The biaxial strain in the (10-10) plane at which InN (wurtzite) has the wanted maximum zone-centre phonon frequency without LO shift

Goal: find the biaxial strain in the (10-10) plane at which InN (wurtzite) has a maximum zone-centre phonon frequency without LO shift of 546 cm⁻¹ (±1 cm⁻¹). All runs used PET-OMat-S in UPET. Runs are only available at -0.75, 0, +0.75 and +1.5 %.

The first run, at 0 %, gives 537 cm⁻¹. Too low, but one run can't show which way to move. A second run at +1.5 %: 518 cm⁻¹. Drawing a straight line through the last two results gives about −0.71 %. At −0.75 %, the closest setting, the result is 545 cm⁻¹. That is close enough, so the search stops after three runs.